The aim is a volume per atom of 11.50 Å³ for ZrO2 (P4_2/nmc), within 0.01 Å³, and the setting to vary is the strain along [001] under uniaxial stress. Each run is a PBE calculation in VASP. For this question I work with the settings -0.5, 0, +0.5 and +1 % only, because those are the ones at which a run can be done.

At 0 % I obtain 11.55 Å³. The current result is too high. I use the fact that stretching a crystal usually gives it more volume, so -0.5 % is the natural next step. It gives 11.50 Å³. This is near enough to 11.50 Å³, and the search is finished.